# Which of the point defects in crystals that contain nitrogen has the wanted substitution energy

We seek, among 10 point defects in crystals that contain nitrogen, one with a substitution energy of 2.1 eV (tolerance 0.3 eV). Candidates are calculated one by one with r2SCAN in VASP 6.6.1.

We begin with the change in volume per atom of each candidate, known from earlier calculations.

```
candidate	crystal structure	defect	change in volume (%)
Ge3Sn3N8	R-3m	Bi-doped, cell of 28 atoms	2.55
Hf3N4	I-43d	C-doped, cell of 28 atoms	0.36
Sc3InN4	Pmmm	O-doped, cell of 32 atoms	-0.17
Hf3CN2	P2/m	B-doped, cell of 24 atoms	1.68
BaSi6N8O	Imm2	Ga-doped, cell of 32 atoms	2.14
Sc3InN2	P6_3/mmc	As-doped, cell of 36 atoms	3.71
WN	P6_3mc	V-doped, cell of 32 atoms	-0.84
TiMoCN	P3m1	F-doped, cell of 32 atoms	0.89
Si2SnN4	Pm	Cr-doped, cell of 28 atoms	1.72
Ta3WN4	P-6m2	Bi-doped, cell of 32 atoms	3.00
```

We are guided by earlier results for point defects in crystals that contain nitrogen: where the change in volume per atom is larger, the substitution energy is mostly higher as well.

1. Starting with Bi-doped Ge3Sn3N8, the calculated substitution energy is 3.5 eV.
2. The value is too high. Moving to a smaller change in volume per atom, Ga-doped BaSi6N8O (2.14 %) gives 4.2 eV.
3. Against expectation, Ga-doped BaSi6N8O moved away from the target. The change in volume per atom is therefore not decisive on its own. The search continues. Since the value exceeds the target, we choose a smaller change in volume per atom: F-doped TiMoCN (0.89 %), which gives -2.7 eV.
4. A straight line through the last two results puts the target at a change in volume per atom of about 1.76 %. Of those left, Cr-doped Si2SnN4 is nearest (1.72 %) and gives 2.9 eV.
5. Linearly, the target corresponds to a change in volume per atom of about 1.60 %. Among the remaining crystals, B-doped Hf3CN2, with 1.68 %, is nearest. It gives 2.3 eV.

The result agrees with the target of 2.1 eV within the tolerance, so this is the crystal sought.